**Search over share of Pb replaced by Sb for a given formation energy of BaMg2Pb2 (P4/nmm)**

Using UPET 0.3.1 with PET-OMat-S, a series of runs is made to locate the share of Pb replaced by Sb at which the formation energy of BaMg2Pb2 (P4/nmm) matches -0.5306 eV/atom to within 0.0100 eV/atom. Only the settings 0, 25, 50, 75 and 100 % are available for these runs.

At 100 %, the starting point, the result is -0.6094 eV/atom. The first run was made at one end of the range of settings, and its value came out too low. Only settings on one side of it therefore remain, so 50 % was run next, giving -0.4969 eV/atom. Fitting a straight line to the last two results puts the target at roughly 65 %. The closest setting that can be used is 75 %, and it gives -0.5515 eV/atom. The target of -0.5306 eV/atom falls between the results for 50 % and 75 %, two neighbouring settings, and outside the tolerance of both. The search therefore closes with no setting found. The nearest result is -0.5515 eV/atom, from 75 %, and a straight-line estimate places the target at about 65 %.

A summary of the runs, in the order in which they were undertaken, is given in the following table.

\begin{tabular}{lr}
\hline
share replaced (\%) & formation energy (eV/atom) \\
\hline
100 & -0.6094 \\
50 & -0.4969 \\
75 & -0.5515 \\
\hline
\end{tabular}